Using VASP 6.6.1 at the r2SCAN level, we searched for the pressure giving W3Mo5N8 (P-6m2) a lattice parameter a of 2.836 Å, within 0.001 Å. Only 0, 2, 4 and 8 GPa can be used as settings for the runs.

At 0 GPa the result is 2.847 Å. Pressure usually shortens the lattice parameters, as is well established. With the value too high, the search moves to 2 GPa and obtains 2.841 Å. Linearly, the target should lie near 3.7 GPa. The closest setting available is 4 GPa, and it gives 2.836 Å. Close enough to 2.836 Å, so the search is complete.

The full sequence of runs is set out below in the order in which they were made.

```
pressure (GPa)  a (Å)
0               2.847
2               2.841
4               2.836
```